Which of 9 crystals of space group C222 that contain arsenic has a transverse speed of sound of 2.476 km/s within 0.040 km/s? Candidates are calculated one at a time with PBEsol in the unnamed plane-wave code. Mean nearest-neighbour distance for each candidate, from earlier calculations:

| candidate | mean nearest-neighbour distance (Å) |
|---|---|
| AlGa2In3As6 | 2.5103 |
| ZnCd3As8 | 2.5103 |
| Sr2TiTaNi2As4 | 2.6227 |
| Zn3CdAs8 | 2.4818 |
| Al2Ga3InAs6 | 2.4689 |
| Al5InAs6 | 2.4701 |
| Al2Ga4As5P | 2.4186 |
| AlGa3In2As6 | 2.4880 |
| In6SbAsP4 | 2.5844 |

Among crystals of space group C222 that contain arsenic, mean nearest-neighbour distance and transverse speed of sound mostly move in opposite directions in earlier results: a larger mean nearest-neighbour distance goes with a lower transverse speed of sound. The search uses this.

1. The first candidate is Al2Ga3InAs6, with a transverse speed of sound of 2.808 km/s.
2. The result is above the target, so the next candidate has a larger mean nearest-neighbour distance: AlGa2In3As6, at 2.5103 Å. It gives 2.492 km/s.

This crystal is the one sought. The search is complete.